Among 15 crystals of space group C2/m, we seek one whose minimum direct gap is 2.5 eV, to within 0.2 eV. Runs in GPAW with HSE06@PBE give the minimum direct gap candidate by candidate. All structures were relaxed with PBEsol before these calculations.

The table gives the known mean atomic mass of each candidate.

```
candidate      mean atomic mass (u)
Ba2SiGeF12                     37.7
In2O3                          55.5
KNbO3                          36.0
Sr2PtSO6                       49.8
Pb2TeS                        143.5
SnCS4                          43.2
Mg4Zn3O7                       29.0
WGe2O5                         51.1
Li2ZnGeO4                      27.0
Sr3CdF8                        43.9
Zr2HfSiO8                      43.1
ZrHfSi2Ge4O16                  36.3
Li2AlGaO4                      21.8
Hf2In2O7                       63.5
CaH2CClO3                      17.2
```

Earlier results for crystals of space group C2/m show a trend: as the mean atomic mass grows, the minimum direct gap mostly falls. This trend steers the choice of the next candidate. The candidate CaH2CClO3 goes first and gives 5.3 eV. The result exceeds the target. We move to a higher mean atomic mass and pick In2O3 (55.5 u), which gives 2.5 eV. That is within the tolerance, so this crystal is the one sought. The search stops here.